Search for a given ionisation energy among films with (11-20) faces

Calculations with PBEsol in VASP, done one candidate at a time, are used to find which of 12 films with (11-20) faces has an ionisation energy of 5.48 eV within 0.08 eV. Below, the band gap of each candidate is given as found in earlier calculations.

```
candidate         crystal structure                   film  band gap (eV)
Al2AsP(11-20)                  P3m1                 11.8 Å          1.536
CaZn2SbAs(11-20)               P3m1                  8.5 Å          0.739
AlCuTe2(11-20)                 P3m1                  8.5 Å          0.952
CdHgSeS(11-20)                 P3m1                  8.5 Å          1.216
GaIn2P3(11-20)                 P3m1                  6.1 Å          0.509
CsBiF6(11-20)                     –  8 Å, F at the surface          3.334
Na6BiSb(11-20)                P-6m2                  5.4 Å          0.372
KInS2(11-20)                   R-3m                  3.9 Å          2.699
Al2GaAs3(11-20)                P3m1                  8.0 Å          1.004
AlGaCu2O4(11-20)              P-3m1                  5.8 Å          1.042
Al2GaP3(11-20)                 P3m1                  7.7 Å          1.238
ZnCdSeS(11-20)                 P3m1                  8.1 Å          1.975
```

Within films with (11-20) faces, earlier results link a larger band gap to a higher ionisation energy in most cases, which guides the choice of candidates.

The first candidate is AlCuTe2(11-20), with an ionisation energy of 5.21 eV.

With the result too low, AlGaCu2O4(11-20) is chosen for its larger band gap of 1.042 eV. It returns 4.88 eV.

Against expectation, the result for AlGaCu2O4(11-20) moves away from the target, so band gap is not the only influence. Since the result falls short of the target, Al2AsP(11-20) follows, its band gap being larger at 1.536 eV. The result is 5.52 eV.

With this result, the crystal sought has been found, and the search stops after three runs.